Which of 13 crystals that contain magnesium has a density of 3.552 g/cm³, to within 0.090 g/cm³? The density is obtained candidate by candidate from rSCAN calculations in VASP.

The following table gives the known mean atomic mass of every candidate.

| candidate | structure | mean atomic mass (u) |
|---|---|---|
| Mg3SeS2 | P3m1 | 36.0 |
| MgAl2O4 | spinel | 20.3 |
| Mg3Bi | Cu3Au type | 70.5 |
| MgInAg2 | Heusler | 88.7 |
| Ba4MgO5 | I4/m | 65.4 |
| LaMg2 | cubic Laves | 62.5 |
| MgSiO3 | Cmcm | 20.1 |
| Mg3Sn | Cu3Au type | 47.9 |
| MgSnSeC | R3m | 58.5 |
| Mg2In2CdSiO8 | Cm | 39.1 |
| BaCaMg4Sb4 | P2/m | 76.2 |
| MgZnAl4O8 | F-43m | 23.3 |
| MgZnSeS | P3m1 | 50.2 |

Earlier calculations on crystals that contain magnesium indicate that mean atomic mass and density mostly rise together: a higher mean atomic mass usually accompanies a higher density. The candidates are chosen accordingly.

The search begins with Mg3SeS2, whose density comes out as 2.527 g/cm³.

The value lies below the target. The search therefore moves to MgZnSeS, with a higher mean atomic mass of 50.2 u, and obtains 3.677 g/cm³.

A linear estimate from the last two results puts the target near a mean atomic mass of 48.7 u. The nearest remaining candidate is Mg3Sn, at 47.9 u, which yields 3.604 g/cm³.

The result matches the target of 3.552 g/cm³ within the tolerance, so this is the crystal that was looked for.